Objective: the strain along [001] under uniaxial stress at which Na4AlAgSn2 (C2/m) has a mean nearest-neighbour distance of 2.960 Å, to within 0.001 Å. Method: PET-OMAD-S as implemented in UPET. Calculations are available only at the following settings: -1, 0, +1 and +2 %.

At +2 %, the initial calculation yields 2.951 Å. With the first result, obtained at the end of the range, lying below the target, the remaining candidates all lie on one side. 0 % follows and yields 2.957 Å.

Taking the last two results as linear gives about -1.0 % for the target. The nearest available setting is -1 %, with 2.960 Å. With 2.960 Å at -1 %, the search ends after three runs.

The complete run sequence, in order of execution, is given below.

| strain (%) | mean nearest-neighbour distance (Å) |
|---|---|
| 2 | 2.951 |
| 0 | 2.957 |
| -1 | 2.960 |